I looked for the pressure that brings the lattice parameter c of In2SeS (R3m) to 23.1516 Å, within 0.0700 Å, using PBE+D3(BJ) in VASP. For reference, the setup only allows runs at 0, 2, 4 and 6 GPa.

The first setting tried is 0 GPa, which gives 24.5341 Å. As the value is too high and pressure usually shortens the lattice parameters, the search shifts to 4 GPa. That run gave 23.4007 Å. Right direction, not enough distance. Going further to 6 GPa gives 23.1374 Å. This one is inside the tolerance, which ends the search.

The table below gathers every run from the steps above, in chronological order.

| pressure (GPa) | c (Å) |
|---|---|
| 0 | 24.5341 |
| 4 | 23.4007 |
| 6 | 23.1374 |